## Tuning the volume per atom of SiO2 (P6_322) by share of Si replaced by Ge

At which share of Si replaced by Ge does the volume per atom of SiO2 (P6_322) reach 17.890 Å³, within 0.100 Å³? This is determined by calculations with MACE-MPA-0+D3(BJ) in MACE. Calculations can be carried out at 0, 25, 50, 75 and 100 % and at no other settings.

At 0 %, 15.718 Å³ is obtained.
Since the first run, at the outermost setting, came out too low, the search is confined to the settings on one side of it. The next run, at 50 %, gave 16.709 Å³.
Further in the same direction, at 75 %, a value of 17.310 Å³ is found.
The last two runs, joined by a straight line, put the target near 99 %. At 100 %, the nearest available setting, 17.856 Å³ is obtained.
This meets the target of 17.890 Å³ within the tolerance. No further runs were made.